Of 13 crystals that contain gallium, we looked for one with a minimum direct gap of 2.242 eV to within 0.100 eV, calculating the minimum direct gap with LAK in VASP for one candidate at a time. The geometries used here came from an earlier relaxation with PBEsol. The known mean atomic mass of all candidates is given below.

```
candidate	mean atomic mass (u)
Ga5Sb2As2P (R3m)	77.30
ScGaO3 (R3)	32.54
GaB4P5 (Cm)	26.78
ZnGa2O4 (spinel)	38.40
Ga5InSb5P (Pmm2)	91.93
YGaIn2N4 (P3m1)	55.54
GaSb (zinc blende)	95.74
ScGaB2N4 (Amm2)	24.04
AlGa2AsP2 (P3m1)	50.55
GaIn3Cd2O8 (R-3m)	54.79
Ga3AsPN (Cm)	54.85
AlGa2N3 (C2/c)	34.74
ScGaO3 (P6_3/mmc)	32.54
```

We relied on a trend seen earlier for crystals that contain gallium, where those with a higher mean atomic mass mostly had a smaller minimum direct gap.

First, ZnGa2O4 was calculated and gave 3.622 eV. The result was above the target, so YGaIn2N4 came next, at a higher mean atomic mass of 55.54 u. It gave 1.051 eV. Following a straight line through the last two points to a mean atomic mass of about 47.60 u, we chose AlGa2AsP2 (50.55 u). The result was 2.189 eV. That matched the target of 2.242 eV, so the search stopped after three runs.